This search looks for a crystal with a density of 4.7 g/cm³, within 0.3 g/cm³, among 9 crystals of the WC type that contain sulfur. Each candidate is calculated separately with PBEsol as implemented in GPAW.

For each candidate, the mean atomic mass is known in advance. The values are as follows.

```
candidate  mean atomic mass (u)
HfS                         105
ZrS                          62
SnS                          75
GeS                          52
TaS                         107
VS                           42
WS                          108
TiS                          40
NbS                          62
```

For crystals of the WC type that contain sulfur, earlier results indicate that the density is mostly higher where the mean atomic mass is higher. This trend is used to select the next candidate.

For the first candidate, WS, the density comes out as 12.7 g/cm³.

As the result lies above the target, TiS is chosen next for its lower mean atomic mass of 40 u. It yields 4.6 g/cm³.

The result agrees with the target of 4.7 g/cm³ within the tolerance, and this crystal is therefore the one that was sought.